Finding the biaxial strain in the (001) plane that gives FeCo3Ni3Pt (P4mm) a chosen density

For FeCo3Ni3Pt (P4mm), we look for the biaxial strain in the (001) plane at which the density comes to 10.897 g/cm³, within 0.007 g/cm³. Each run is a calculation with PET-OMat-S in UPET. Calculations are available only at the following settings: -1.5, -1, -0.5 and 0 %.

At 0 %, the first calculation gives 10.804 g/cm³. The value so far is too low. Since stretching a crystal usually lowers its density, the next setting should lie on the side this indicates, so we try -1 %. It gives 10.900 g/cm³. The result lies within the tolerance, so no further runs are needed.